### Which of the films that contain oxygen has the wanted electron affinity

Among 10 films that contain oxygen, we looked for one with an electron affinity of 2.42 eV, allowing 0.20 eV, and evaluated the candidates one by one with HSE06@PBE in GPAW. We took structures that had already been relaxed with PBEsol. Earlier calculations give the band gap of each candidate, listed below.

| candidate | crystal structure | film | band gap (eV) |
|---|---|---|---|
| Zr2SO3(100) | – | 10 Å, S at the surface | 2.5 |
| HfO2(100) | – | 8 Å, O at the surface | 5.9 |
| SnO2(110) | rutile | 16.8 Å | 2.2 |
| InHO2(100) | Pmn2_1 | 8.2 Å | 3.2 |
| Sn3PbO8(100) | Cmmm | 10.2 Å | 1.7 |
| Bi2O3(010) | P2_1/c | 4.0 Å | 4.3 |
| Cd2SnO4(010) | Pbam | 5.0 Å | 2.2 |
| CaCdS2O8(010) | Amm2 | 3.5 Å | 5.1 |
| Hf2In2O7(010) | C2/m | 4.5 Å | 4.1 |
| Si2SO3(0001) | – | 7 Å, S at the surface | 4.2 |

Among films that contain oxygen, a larger band gap has mostly gone with a smaller electron affinity in earlier results, and this guides which candidate to try.

Starting with Si2SO3(0001), we obtain 3.78 eV.

The result exceeds the target, so the next choice was HfO2(100), with its larger band gap of 5.9 eV. It gives 2.52 eV.

That is close enough to the target, 2.42 eV, and the search ends with this crystal after two runs.